### Picking out one of the crystals that contain indium by its density

Here 15 crystals that contain indium are screened for a density of 9.229 g/cm³, with a tolerance of 0.300 g/cm³, by calculating one candidate after the other with MS-PBEl in VASP 6.6.1.

The mean atomic mass, known beforehand for all candidates, is given in the table below.

\begin{tabular}{lr}
\hline
candidate & mean atomic mass (u) \\
\hline
In4CoPd (P4/mmm) & 104.1 \\
ScInS2 (R-3m) & 56.0 \\
In4AuPd (P4/mmm) & 127.1 \\
Al7InAs8 (P-3m1) & 56.4 \\
In4Sb3As (Amm2) & 112.4 \\
GaInTe2 (I4/mcm) & 109.9 \\
InAu3 (Pmm2) & 176.4 \\
In3Ir2 (P-3m1) & 145.8 \\
AgInTe2 (I-42d) & 119.5 \\
In7Au4Sn (P-43m) & 142.5 \\
V2In (I4/mmm) & 72.2 \\
Al7InP8 (P-3m1) & 34.5 \\
InN (zinc blende) & 64.4 \\
In7Au4Pd (P-43m) & 141.5 \\
In7Au4Sb (P-43m) & 142.8 \\
\hline
\end{tabular}

Among crystals that contain indium, earlier results indicate that a higher mean atomic mass usually goes with a higher density. That trend is used to guide the search.

The search begins with Al7InAs8, for which the density is 4.948 g/cm³. Being too low, this calls for a candidate with a mean atomic mass that is higher. GaInTe2, at 109.9 u, gives 5.941 g/cm³. As the result lies below the target, the search continues with In3Ir2, where the mean atomic mass is higher at 145.8 u, and obtains 12.529 g/cm³. A linear estimate from the last two results points to a mean atomic mass of roughly 127.8 u. The nearest remaining crystal is In4AuPd (127.1 u), and its result is 9.354 g/cm³. Since this meets the target value 9.229 g/cm³, the search is finished.